Using GFN1-xTB in tblite, we search for the biaxial strain in the (0001) plane at which WMoSeS3 (P3m1) has a density of 6.880 g/cm³, to within 0.020 g/cm³. Calculations are available only at -1, 0, +1 and +2 %.

The calculation at 0 %, the starting point, gives 7.101 g/cm³. It is known that stretching a crystal usually lowers its density. As the result was too high, the search moved to +2 % and obtained 6.868 g/cm³. This value falls within the tolerance, and no further runs are needed.